# Finding the share of Ge replaced by Si that gives Ge3Sn3N8 (Imm2) the wanted volume per atom

The goal is a volume per atom of 11.5 Å³ for Ge3Sn3N8 (Imm2), within 0.1 Å³. We change the share of Ge replaced by Si and calculate the volume per atom with HSE06, using the unnamed code. Only the settings 0, 33.3, 66.7 and 100 % can be used for the runs.

The first run is at 66.7 %. It gives 10.9 Å³. The value is too low. We do not yet know the direction. A second run at 0 % gives 11.4 Å³. We are close enough to 11.5 Å³ now, so we stop. In total we made two runs.